# Tuning the maximum zone-centre phonon frequency without LO shift of VB2 (P6/mmm) by strain along [11-20] under uniaxial stress

Question: at which strain along [11-20] under uniaxial stress does the maximum zone-centre phonon frequency without LO shift of VB2 (P6/mmm) reach 935.3 cm⁻¹, within 1.0 cm⁻¹? Answered by calculations with r2SCAN in the unnamed code. Given: calculations can be carried out at -0.75, 0, +0.75 and +1.5 % and at no intermediate or further setting.

Starting at +1.5 %: 925.9 cm⁻¹. Since the first run already sat at an end of the range and came out too low, every remaining candidate lies on one side of it. Next: +0.75 %. Result: 931.5 cm⁻¹.

The linear estimate is about +0.24 %, and the nearest setting available is 0 %. It gives 935.9 cm⁻¹. This is within the tolerance, and the search ends.